The aim of this series of runs is to find the strain along [0001] under uniaxial stress at which the transverse strain of CdHgS2 (P3m1) reaches 0.7 %, within 0.1 %. Each run is a PBEsol calculation in VASP 6.6.1. Because runs are possible only at -2, -1, +1 and +2 %, any setting outside this list lies beyond what the data set can address.

A first calculation at +2 % returns -0.6 %. The value so far was too low, and since a crystal that is stretched in one direction usually shrinks across it, the search moved to -1 %, which gave 0.3 %.

Drawing a straight line through the two most recent results puts the target at about -2.3 %. The closest setting that can be used is -2 %, which gives 0.6 %. This is within the tolerance of the target, so the search ended here after three runs.